Out of 16 crystals of two elements, which one has a volume per atom of 23.95 Å³, within 0.80 Å³? We calculate volume per atom one candidate at a time with r2SCAN in the unnamed plane-wave code. What we do know up front is the mean atomic mass of every candidate:

```
candidate            mean atomic mass (u)
SnSb2 (R-3m)                          121
MoH2 (fluorite)                        33
ZnCu (Fd-3m)                           64
Hf2N (rutile)                         124
ZnF2 (anatase)                         34
TaSb (zinc blende)                    151
Zr3S2 (R32)                            68
ZnO (rock salt)                        41
AgO2 (C2/m)                            47
InSe2 (P4/nmm)                         91
Na2S (antifluorite)                    26
TiB (rock salt)                        29
CaO (I4mm)                             28
TiTe2 (rutile)                        101
GaSb3 (Cu3Au type)                    109
ZnSe2 (Pa-3)                           74
```

Looking at earlier results for crystals of two elements, we see that a higher mean atomic mass usually comes with a larger volume per atom. That tells us where to look.

1. First up is CaO: 13.78 Å³.
2. Since the result is below the target, we pick ZnSe2 with its higher mean atomic mass of 74 u. That gives 20.91 Å³.
3. A straight line through the last two results puts the target at a mean atomic mass of about 94 u. The closest remaining candidate is InSe2, at 91 u, and it gives 23.73 Å³.

This one meets the target of 23.95 Å³ within the tolerance, which makes it the crystal we were after.